## Setting the band gap of Pb2SeS (R-3m) by adjusting the biaxial strain in the (11-20) plane

At what biaxial strain in the (11-20) plane does Pb2SeS (R-3m) reach a band gap of 0.830 eV, to within 0.008 eV? Calculations with HSE06 in PySCF answer this. The crystal structures were relaxed beforehand with PBE. We can run calculations at 0, +1, +2 and +3 % and at no other settings.

We start at 0 %, which gives 0.924 eV.

The first setting tried sits at the edge of the range, and the result was too high. Only settings on one side are left to try. +1 % comes next and yields 0.878 eV.

The linear estimate based on the last two results is about +2.0 %, so the next run is at +2 %, the nearest available setting. It gives 0.827 eV.

That is within the tolerance, and the search is complete.